### Strain along [1-100] under uniaxial stress as a control on the transverse strain of TaPt2MoSe8 (P-6m2)

Which strain along [1-100] under uniaxial stress gives TaPt2MoSe8 (P-6m2) a transverse strain of −0.39 %, within 0.04 %? We answer this with rev-vdW-DF2 calculations in VASP 6.6.1. We treat the settings as a discrete list: -1.6, -0.8, +0.8 and +1.6 %. A run at any value outside this list is not possible.

A first calculation at −1.6 % gives 0.37 %. The value so far is too high. Since a crystal that is stretched in one direction usually shrinks across it, we move to −0.8 %, which gives 0.18 %. The last two runs, joined by a straight line, put the target at about +1.60 %. We take +1.6 % as the nearest setting and find −0.36 %. This result meets the target within the tolerance, and the search ends.